## Which crystal fits? A target transverse speed of sound among crystals of space group P312

This search covers 10 crystals of space group P312. The goal is a transverse speed of sound of 4.011 km/s, within 0.100 km/s. Candidates are calculated one at a time with PET-OMat-S in UPET. Each candidate comes with a known mean atomic mass. Here are the values.

```
candidate,mean atomic mass (u)
NbAl10W,45.55
VMoN2,43.73
Li2FeP2Te6,81.57
SrMoGeO6,39.13
CaSnPbCl6,64.30
LaZrTaO6,56.34
ZrMoN2,53.80
Al10WMo,45.80
TaAl10W,52.88
CdSnPbCl6,72.34
```

We know something about crystals of space group P312 from earlier results. When their mean atomic mass rises, their transverse speed of sound mostly falls. So a candidate with a higher mean atomic mass likely has a lower transverse speed of sound.

1. We start with NbAl10W. The result is 4.365 km/s.
2. We are above the target. Next is Al10WMo, with a higher mean atomic mass of 45.80 u. Its result is 4.516 km/s.
3. Al10WMo did not behave as the rule of thumb predicts. Its result moved away from the target. The mean atomic mass is only a rough guide. We go on. We are above the target. Next is TaAl10W, with a higher mean atomic mass of 52.88 u. Its result is 4.027 km/s.

This is the crystal we were looking for. The search stops here.